The search looks among 11 crystals of three elements for one with a maximum zone-centre phonon frequency without LO shift of 269.50 cm⁻¹, to within 20.00 cm⁻¹. Candidates are calculated one after the other with rev-vdW-DF2 in CP2K.

Earlier calculations give the mean nearest-neighbour distance of each candidate, as listed below.

\begin{tabular}{lrr}
\hline
candidate & structure & mean nearest-neighbour distance (Å) \\
\hline
ZrTiC2 & P4/mmm & 2.264 \\
Si3Sn4C & Pm & 2.323 \\
AlInP2 & P-4m2 & 2.437 \\
RbLiSe & P4/nmm & 2.943 \\
TaMoS4 & P-6m2 & 2.442 \\
ScInN2 & P3m1 & 2.124 \\
HgCdSe2 & P3m1 & 2.694 \\
PtSnS4 & P2/m & 2.451 \\
GePbC2 & P3m1 & 2.073 \\
Al2AsP & P-4m2 & 2.416 \\
GaAlN2 & R-3m & 2.072 \\
\hline
\end{tabular}

In earlier results for crystals of three elements, mean nearest-neighbour distance and maximum zone-centre phonon frequency without LO shift have mostly moved in opposite directions, a larger mean nearest-neighbour distance going with a lower maximum zone-centre phonon frequency without LO shift. This helps decide which candidate to try. First, GePbC2 is calculated. Its maximum zone-centre phonon frequency without LO shift is 568.78 cm⁻¹. The result is above the target. The next candidate, PtSnS4, has a larger mean nearest-neighbour distance of 2.451 Å and gives 328.52 cm⁻¹. Too high, so HgCdSe2 is tried next, with a larger mean nearest-neighbour distance of 2.694 Å. Its result is 173.78 cm⁻¹. The search ended without a match. Judging by the results so far and the rule that guided the search, the wanted crystal should have a mean nearest-neighbour distance between 2.451 Å and 2.694 Å, but none of the untried candidates falls in that range. The closest result was that of PtSnS4, at 328.52 cm⁻¹.